### Identifying a crystal with the required net spin moment per atom among crystals that contain iron

Among 9 crystals that contain iron, which one has a net spin moment per atom of 1.072 μB, to within 0.040 μB? Candidates are calculated one after the other with PW91 in GPAW. The mean nearest-neighbour distance of each candidate is known from earlier calculations and is listed below.

| candidate | mean nearest-neighbour distance (Å) |
|---|---|
| Fe3Sn (Fm-3m) | 2.61 |
| FeNi3 (Cu3Au type) | 2.51 |
| FeNiAuPt (Pmmm) | 2.68 |
| FeO (rock salt) | 2.16 |
| FeCo3 (Cu3Au type) | 2.51 |
| FeCo (CsCl type) | 2.47 |
| FePd3 (Cu3Au type) | 2.75 |
| FeNi (WC type) | 2.52 |
| Fe3Sn (Cu3Au type) | 2.70 |

Earlier results for crystals that contain iron show that those with a larger mean nearest-neighbour distance mostly have a smaller net spin moment per atom. This relation is used to guide the choice of candidates.

For FeNi, the first crystal considered, the calculation gives 1.574 μB. This is too high, so a crystal with a larger mean nearest-neighbour distance is chosen next: FePd3, with a mean nearest-neighbour distance of 2.75 Å. It gives 1.060 μB. This crystal is therefore the one sought, and the search ends after two runs.